# Search for a target minimum direct gap among crystals that contain nitrogen

The aim is to find which of 9 crystals that contain nitrogen has a minimum direct gap of 2.89 eV, within 0.07 eV. The minimum direct gap is calculated for one candidate at a time with revPBE in VASP 6.6.1. Structural relaxation preceded these calculations and was performed with PBEsol.

The mean atomic mass of each candidate is already known and is listed below.

\begin{tabular}{lr}
\hline
candidate & mean atomic mass (u) \\
\hline
Sc2GaIn2N5 (R3m) & 45.9 \\
Al2GaN3 (P3m1) & 27.6 \\
Si3Ge3N8 (Pm) & 29.6 \\
Ge3N4 (P31c) & 39.1 \\
YNbSN2 (P-6m2) & 48.4 \\
Ge2SiN4 (P2\_1/m) & 32.8 \\
ScAl2N3 (P3m1) & 23.5 \\
ScAlN2 (P3m1) & 25.0 \\
AlGaInB5N8 (Pm) & 23.6 \\
\hline
\end{tabular}

In selecting candidates, use was made of the observation that crystals that contain nitrogen with a higher mean atomic mass mostly have a smaller minimum direct gap, according to earlier results.

The first calculation, for Si3Ge3N8, yields a minimum direct gap of 3.43 eV. To lower the result, a candidate with a higher mean atomic mass is selected: Ge2SiN4 (32.8 u), giving 2.88 eV. As the result lies within the tolerance, the search ended with this crystal.